At which biaxial strain in the (100) plane does the mean nearest-neighbour distance of Ba3TiSn2O9 (P4/mmm) reach 2.1912 Å, within 0.0020 Å? Calculations with PET-MAD-S 1.6+D3(BJ) in UPET answer this. We can compute the crystal only at -1.6, -0.8, 0, +0.8 and +1.6 %.

We start at 0 % and obtain 2.1830 Å. The value so far is too low. Since stretching a crystal usually moves its atoms apart, the next run moves to +0.8 %, which gives 2.1878 Å. A linear estimate places the target around +1.37 %. We take the nearest setting, +1.6 %, and obtain 2.1925 Å. That meets the target of 2.1912 Å within the tolerance, so no further runs are needed.